A target minimum direct gap among crystals of three elements

We have 16 crystals of three elements. We want one with a minimum direct gap of 1.6 eV, give or take 0.2 eV. Each candidate is calculated in turn with HSE06@PBE in GPAW. The geometries come from an earlier relaxation with PBEsol. We already know the mean atomic mass of every candidate. It is listed below:

```
candidate  structure  mean atomic mass (u)
Zn3TeSe2       I-4m2                  80.3
RbInH4         I-4m2                  34.1
GaPO4            I-4                  27.4
MgCd5Te6        P3m1                 112.7
Li8ZrO6          R-3                  16.2
Cs2ZrI6        Fm-3m                 124.3
Al2SiO5         Pnma                  20.3
Na2HF         P4/mmm                  16.5
Zn3P2O8       P2_1/c                  29.7
InOF            Fddd                  49.9
Al3InP4        P-43m                  40.0
Zr2SiN4           Pm                  38.1
YNbO4          I-4m2                  41.0
Al2PbTe4        I422                 110.2
Si5GeC6         P3m1                  23.8
Be3CdF8         C2/m                  24.3
```

The trend holds within crystals of three elements. Earlier results link a higher mean atomic mass to a smaller minimum direct gap in most cases. So the mean atomic mass guides the choice.

The first candidate is RbInH4. Its minimum direct gap comes out as 4.4 eV. Too high. The next choice is Zn3TeSe2, whose mean atomic mass is higher, at 80.3 u. Its result is 2.0 eV. The last result is too high. So the next candidate has a higher mean atomic mass: Al2PbTe4, at 110.2 u. It gives 1.5 eV. This crystal is the one sought. The search took three runs.